We search 13 crystals of space group Fm-3m for a formation energy of -2.1600 eV/atom, within 0.1000 eV/atom, with one WC calculation in Quantum ESPRESSO per candidate. The table lists the mean nearest-neighbour distance of each candidate from previous calculations.

| candidate | mean nearest-neighbour distance (Å) |
|---|---|
| NaRePb2O6 | 2.101 |
| K2GaAgF6 | 2.175 |
| YAg3 | 2.944 |
| Tl2SnCl6 | 2.674 |
| Ba6AsPN2 | 2.897 |
| K2TaNbO6 | 2.157 |
| Ba2NaReO6 | 2.124 |
| Cs2KAgF6 | 2.361 |
| Sr2ZrTiO6 | 2.136 |
| Rb2TaNbO6 | 2.178 |
| Cs2TaNbO6 | 2.216 |
| Cs2RbAgF6 | 2.383 |
| Ba2ZrTiO6 | 2.170 |

The choice uses the trend found earlier for crystals of space group Fm-3m: a larger mean nearest-neighbour distance mostly comes with a higher formation energy. Rb2TaNbO6 comes first and gives -2.5827 eV/atom. This is too low, so a crystal with a larger mean nearest-neighbour distance follows: Cs2RbAgF6 (2.383 Å), which gives -2.1122 eV/atom. This result is within tolerance of the target, so this is the crystal sought.